## Which of the crystals of space group P-3m1 has the wanted effective electron mass

Among 15 crystals of space group P-3m1, which has an effective electron mass of 0.13 mₑ? We accept a deviation of 0.03 mₑ. The effective electron mass comes from r2SCAN calculations in VASP 6.6.1, one candidate at a time.

Earlier calculations give the band gap of each candidate:

| candidate | band gap (eV) |
|---|---|
| CsMo2BiO8 | 3.882 |
| KAgCl2 | 3.166 |
| YAl5N6 | 0.585 |
| KTlI2 | 3.422 |
| Ca2MgS3 | 2.970 |
| KAgBr2 | 2.828 |
| Mg2ZnN2 | 1.316 |
| Ba3Ta2ZnO9 | 3.940 |
| Cs2PtC2 | 1.327 |
| KAgF2 | 2.207 |
| La2YAl3O9 | 3.771 |
| RbAgCl2 | 3.075 |
| Li6NCl3 | 2.596 |
| CaMg2Sb2 | 1.181 |
| Na2PtC2 | 0.423 |

Earlier results for crystals of space group P-3m1 link the two properties: a larger band gap usually means a larger effective electron mass. We use this to choose.

1. First comes RbAgCl2, with a result of 0.38 mₑ.
2. Since the value is too high, the next candidate has a smaller band gap. That is KAgF2, with 2.207 eV. Its result is 0.58 mₑ.
3. The rule of thumb failed for KAgF2. Its result is further from the target, so band gap is not the whole story. The search continues. We need to come down, so we choose Na2PtC2, whose band gap is smaller, at 0.423 eV. This gives 0.15 mₑ.

The target was 0.13 mₑ, and this crystal meets it. We stop after three runs.